Among 9 point defects in crystals that contain sulfur, I look for one whose change in volume per atom is 2.11 % within 0.10 %. Each candidate gets its own PBE+D3(BJ) calculation in VASP 6.6.1. I list below the known distance to the site's neighbours of the candidates, as obtained in earlier calculations.

| candidate | crystal structure | defect | mean distance to neighbours (Å) |
|---|---|---|---|
| Al2SeS | R3m | Cl-doped, cell of 32 atoms | 2.5840 |
| TiMoTe2S2 | P-6m2 | 11.1% Nb | 2.7502 |
| TaS2 | P6_3/mmc | Bi-doped, cell of 24 atoms | 3.0075 |
| Mo4Se5S3 | Pm | 10% As | 2.5325 |
| W2Mo2SeS7 | P3m1 | Bi-doped, cell of 48 atoms | 2.8651 |
| TaNbSe3S | P3m1 | Lu-doped, cell of 24 atoms | 2.7032 |
| HfSn2S6 | C2/m | As-doped, cell of 27 atoms | 2.7008 |
| WMoTe2S2 | P3m1 | 25% Cl | 2.5777 |
| Mo2Sn2SeS7 | P3m1 | 16.7% Re | 2.4208 |

Among point defects in crystals that contain sulfur, a larger distance to the site's neighbours has mostly gone with a larger change in volume per atom in earlier results, and this guides my choice.

1. The search begins with Cl-doped Al2SeS. Its change in volume per atom is 0.27 %.
2. That is too low, so I take a crystal with a larger distance to the site's neighbours next: Bi-doped W2Mo2SeS7, whose distance to the site's neighbours is 2.8651 Å. It gives 1.06 %.
3. Since this falls short, the next candidate should have a larger distance to the site's neighbours. I choose Bi-doped TaS2, at 3.0075 Å, and get 2.15 %.

This is the crystal I was looking for, so the search ends here.